The objective was a minimum direct gap of 1.277 eV, within 0.100 eV, from one of 12 crystals that contain gallium. Candidates were calculated one after another in GPAW 26.7.0 with HSE06@PBE. The crystal structures had been relaxed with PBE beforehand. The table below gives the known mean atomic mass for every candidate.

| candidate | structure | mean atomic mass (u) |
|---|---|---|
| YGa2BiO6 | R3 | 53.3 |
| Al2GaAs2P | I-4m2 | 50.8 |
| NaGaSe2 | I4/mcm | 62.7 |
| Ga2AsP | P2_1/m | 61.3 |
| Ga2CdO4 | spinel | 45.1 |
| GaIn2BiO6 | R3 | 60.4 |
| AlGa7N8 | Cm | 39.2 |
| Ga2InP3 | Cmc2_1 | 57.9 |
| Ga3AlAs4 | P3m1 | 67.0 |
| AlGa2As3 | Cm | 65.2 |
| GaAlN2 | Pmc2_1 | 31.2 |
| AlGa2N3 | Cm | 34.7 |

For crystals that contain gallium, earlier results indicated that the minimum direct gap was mostly smaller where the mean atomic mass was higher. The search made use of this.

1. A first calculation for GaIn2BiO6 returned 3.505 eV.
2. Since the value exceeded the target, Ga3AlAs4 was chosen for its higher mean atomic mass of 67.0 u. The result was 1.113 eV.
3. A straight line through the last two results put the target at a mean atomic mass of about 66.5 u. Of the remaining candidates, AlGa2As3 came nearest (65.2 u) and gave 1.166 eV.
4. Too low. The next candidate, NaGaSe2, had a lower mean atomic mass (62.7 u) and gave 2.578 eV.

The search ended without a match. Based on the results so far and the rule that guided the search, the wanted crystal was expected to have a mean atomic mass between 62.7 u and 65.2 u, but none of the untried candidates fell in that range. The closest result was that of AlGa2As3, at 1.166 eV.